**Search for the pressure that yields a target mean nearest-neighbour distance in TaReMo2S8 (P2/m)**

This search addresses the pressure at which TaReMo2S8 (P2/m) attains a mean nearest-neighbour distance of 2.4243 Å (tolerance 0.0006 Å), using VASP at the rev-vdW-DF2 level. Only the settings 0, 1.5, 3 and 4.5 GPa were accessible to the calculations.

At 4.5 GPa, a value of 2.4160 Å is obtained. The value obtained so far was too low. Since pressure usually brings the atoms closer together, the search was moved to 3 GPa, where 2.4201 Å was obtained.

The target is estimated at roughly 1.5 GPa by a straight line through the last two points. The calculation is performed at the nearest available setting, 1.5 GPa, giving 2.4244 Å. The result falls within the tolerance, and the search was terminated at this point.

A complete list of the runs, in order of execution, is provided in the following table.

| pressure (GPa) | mean nearest-neighbour distance (Å) |
|---|---|
| 4.5 | 2.4160 |
| 3 | 2.4201 |
| 1.5 | 2.4244 |